The question is which of 13 crystals that contain oxygen has a minimum direct gap of 2.70 eV, within 0.20 eV. The minimum direct gap is calculated for one candidate at a time with HSE03 in VASP. Before these calculations, all structures were relaxed with r2SCAN.

For each candidate, the mean atomic mass is known in advance:

```
candidate   structure  mean atomic mass (u)
Na2PbO2          C2/c                  57.0
BaCaTi2O6        Pmm2                  36.9
Ti2SiGeO8        Imm2                  27.0
WPb3O6          Fm-3m                  90.1
Ba2TiSnO6        Pmm2                  53.7
Sc2PbB2O7         R32                  35.9
KBe2BO3F2        R-3c                  17.1
LuScAl2O6      P2_1/c                  37.0
ScNbO4          P-4m2                  33.6
TiSi2O6            C2                  22.2
SrHfAl2O6      P4/mmm                  41.6
Mg2SiSnO6          Cm                  29.1
KSi2BO6    P2_12_12_1                  20.2
```

The choice of candidate follows a rule for crystals that contain oxygen. In earlier results, a higher mean atomic mass mostly came with a smaller minimum direct gap.

First, KBe2BO3F2 is calculated. It gives 7.89 eV. The value is too high. The search moves to a higher mean atomic mass. For Na2PbO2, with 57.0 u, the result is 2.76 eV. This crystal meets the target of 2.70 eV. The search ends here.